The question addressed was at what biaxial strain in the (110) plane the density of Cd3Pb3Se4S2 (P4mm) would be 7.315 g/cm³, with a tolerance of 0.020 g/cm³. It was answered by a series of r2SCAN calculations in VASP. The calculations were restricted to -1.6, -0.8, 0, +0.8 and +1.6 %, and no other settings were available.

The initial setting was 0 %, for which 7.234 g/cm³ was obtained. The current value was too low, and because stretching a crystal usually lowers its density, the search turned to the side this implied. At -1.6 % the result was 7.423 g/cm³. The last two results, joined by a straight line, pointed to roughly -0.69 %. Since -0.8 % was the nearest available setting, the run was made there, giving 7.328 g/cm³. As this was within the tolerance, the search stopped at that point.